The strain along [0001] under uniaxial stress at which the maximum zone-centre phonon frequency without LO shift of Mg5ZnTe6 (P-31m) reaches 296 cm⁻¹, within 1 cm⁻¹, was determined by calculations with SG4 in VASP. Only -2, -1, 0, +1 and +2 % are available as settings for these runs.

At −2 %, the first run gave 304 cm⁻¹. Since the first run already used an extreme setting and its value came out too high, the search could only continue in one direction. The next run was made at 0 %, which gave 295 cm⁻¹. The target is met at 0 %, where 295 cm⁻¹ was obtained. Two runs were needed in all. An interpolation between the runs places exactly 296 cm⁻¹ at about −0.22 %.